## Tuning the lattice parameter c of BAs (P-6m2) by share of As replaced by Ge

At which share of As replaced by Ge does the lattice parameter c of BAs (P-6m2) reach 6.25 Å, within 0.05 Å? This was determined by rev-vdW-DF2 calculations in VASP. Runs can be carried out at 0, 5.56, 12.5 and 25 % and at no other settings.

A first calculation at 12.5 % gives a value of 7.18 Å. As the value exceeds the target and the direction is not yet known, the next run is placed at 0 %. It gives 7.37 Å.

The last step went in the wrong direction, so the next run is made on the other side, at 25 %, giving 6.28 Å. The result is within the tolerance, so no further runs are needed. The search required three runs in total.